This experiment determines, with PBE in Quantum ESPRESSO, the pressure at which NbVC2 (P-6m2) has a volume per atom within 0.03 Å³ of 9.96 Å³. Calculations can be carried out at the following settings only: 0, 5, 10 and 15 GPa.

Starting at 5 GPa, the calculation yields 10.31 Å³. The current result is too high. It is known that pressure lowers the volume per atom, so the search moves to 15 GPa, where the value is 9.97 Å³. This meets the target of 9.96 Å³ within the tolerance, and the search stops here.